For SiGe (zinc blende), the pressure is sought at which the volume per atom equals 20.86 Å³ to within 0.04 Å³. The calculations employ PBEsol and were run in GPAW 26.7.0. The available settings are limited to 0, 1, 2, 3 and 4 GPa, and calculations at intermediate values are not possible.

The initial run was made at 0 GPa and produced 21.45 Å³.

Because pressure lowers the volume per atom, a value that is too high indicates which side of the range to pursue. The run at 1 GPa was chosen on that basis and yields 21.20 Å³.

A linear estimate from the last two results places the target at about 2.4 GPa. The run was made at 2 GPa, the closest setting available, and yielded 20.96 Å³.

The direction of the last step was correct, but its size was not sufficient. Proceeding further to 3 GPa gave 20.74 Å³.

The search ends without a setting that satisfies the tolerance. The target of 20.86 Å³ falls between the results for the adjacent settings 2 GPa and 3 GPa, and both remain outside the tolerance. Of these, 2 GPa comes closest, giving 20.96 Å³. A straight line between the two results would reach the target at about 2.5 GPa.